Which of 9 crystals of space group P3m1 reaches a mean nearest-neighbour distance of 2.6351 Å within 0.0100 Å? I address this with r2SCAN+rVV10 calculations in VASP, one candidate after another.

Below, the candidates are listed with their mean atomic mass, which is already known.

| candidate | mean atomic mass (u) |
|---|---|
| ZrMoTeSe3 | 92 |
| SiGe2C | 46 |
| HfMoTe2Se2 | 115 |
| Mo2Se3S | 77 |
| HfTeS | 113 |
| InGe2SbTe5 | 113 |
| TiSnSe4 | 80 |
| Al2GaP3 | 36 |
| W2TeS3 | 99 |

Among crystals of space group P3m1, a higher mean atomic mass has mostly gone with a larger mean nearest-neighbour distance in earlier results, and I rely on this to choose among the candidates.

Al2GaP3 is calculated first and gives 2.3608 Å.

Since the value is too low, the next candidate should have a higher mean atomic mass. I take Mo2Se3S (77 u), which yields 2.4901 Å.

With the result below the target, I move to ZrMoTeSe3, whose mean atomic mass of 92 u is higher. The calculation gives 2.6525 Å.

The value lies above the target, so I select TiSnSe4, with a lower mean atomic mass of 80 u. I find 2.6349 Å.

I therefore take this crystal as the one I was looking for, since its result meets the target within the tolerance. In total I made four runs.